Among 13 crystals that contain nitrogen, we look for one that reaches a Young's modulus of 143.8 GPa, within 10.0 GPa, calculating each candidate with PET-MAD-S 1.6 in UPET.

We know the volume per atom of each candidate from earlier calculations, and the table shows these values.

| candidate | structure | volume per atom (Å³) |
|---|---|---|
| In4AsP2N | P-42m | 23.4 |
| ScInN2 | Pmmm | 11.9 |
| TaVN2 | Pmm2 | 9.8 |
| Ga5P4N | Imm2 | 18.2 |
| Sr3SbN | Pm-3m | 27.8 |
| Ti6WMoC2N2 | C2 | 12.6 |
| Sc2AgGeN4 | P-6m2 | 12.9 |
| ScGa6InN8 | P-42m | 12.2 |
| Sc3Al2N5 | Immm | 10.1 |
| HfVN2 | P-6m2 | 10.0 |
| VN | wurtzite | 10.7 |
| Li2Pd2PtSN8 | C2/m | 10.6 |
| YSc4N5 | R-3m | 11.9 |

Earlier results for crystals that contain nitrogen show that those with a larger volume per atom mostly have a lower Young's modulus, and this guides the choice of the next candidate.

Starting with Sr3SbN, we find a Young's modulus of 91.5 GPa. Too low, so we pick a crystal with a smaller volume per atom, namely In4AsP2N at 23.4 Å³. It yields 77.9 GPa. Here the rule of thumb fails: In4AsP2N moves away from the target, which shows that the volume per atom is only part of the picture. Since the value is too low, we choose Ga5P4N, with a smaller volume per atom of 18.2 Å³. The calculation gives 143.9 GPa. So the search ends here, with the crystal it looks for.